A formation energy of -2.4108 eV/atom, within 0.1000 eV/atom, was sought among 12 crystals that contain silver by calculating one candidate at a time with MACE-MPA-0 in MACE. Values of the mean nearest-neighbour distance, obtained in earlier calculations, are available for all candidates and are listed below.

| candidate | structure | mean nearest-neighbour distance (Å) |
|---|---|---|
| AgSbO3 | R-3c | 2.103 |
| La2Al4Ag3Pd3 | Amm2 | 2.741 |
| AgIrGe2 | Pmn2_1 | 2.515 |
| KLi2Ta2Nb2AgO12 | R3 | 1.997 |
| Na2Al3AgO6 | C2/m | 2.070 |
| CuAgBi2 | Immm | 2.778 |
| InAgSeO | P3m1 | 2.372 |
| Ag4Sn | Ccce | 2.827 |
| Ca2Ag2SbAs | Pmm2 | 2.819 |
| LiAl4Ag3O8 | C2 | 1.892 |
| NaAl2Ag3B2S8 | C2 | 2.154 |
| CoNi3Ag4 | R3m | 2.657 |

For crystals that contain silver, earlier results indicate that the formation energy is mostly higher where the mean nearest-neighbour distance is larger. This was taken into account when the candidates were chosen.

A value of 0.1008 eV/atom was obtained for the first candidate, Ag4Sn. This result is too high, so a candidate with a smaller mean nearest-neighbour distance was taken next: KLi2Ta2Nb2AgO12, with a mean nearest-neighbour distance of 1.997 Å. It gave -2.5308 eV/atom. A straight line through the last two results indicates a mean nearest-neighbour distance near 2.035 Å. Among those left, Na2Al3AgO6 (2.070 Å) is nearest and gave -2.3923 eV/atom. The search was accordingly concluded, this crystal being the one that was looked for.